At which share of Al replaced by Cd does the distance to the site's neighbours of Al3Ni (R-3m) come to 2.7568 Å, within 0.0100 Å? This question is answered here with PBE calculations in VASP. Only the settings 0, 3.7, 8.33 and 16.67 % were available for the runs.

Starting at 0 %, the calculation returns 2.4672 Å. A value below the target was obtained in the first run, which used a setting at one end of the range. The search is therefore continued on the one remaining side, with 8.33 %. The result is 2.6657 Å. The last step went in the right direction but not far enough, so the next run was made further on at 16.67 %, which gives 2.7616 Å. Since this result lies within the tolerance, the search was complete after three runs. If one interpolates between the runs, the value of exactly 2.7568 Å would lie at about 16.25 %.

Every run described in this section appears in the table below, ordered from first to last.

\begin{tabular}{lr}
\hline
share replaced (\%) & mean distance to neighbours (Å) \\
\hline
0 & 2.4672 \\
8.33 & 2.6657 \\
16.67 & 2.7616 \\
\hline
\end{tabular}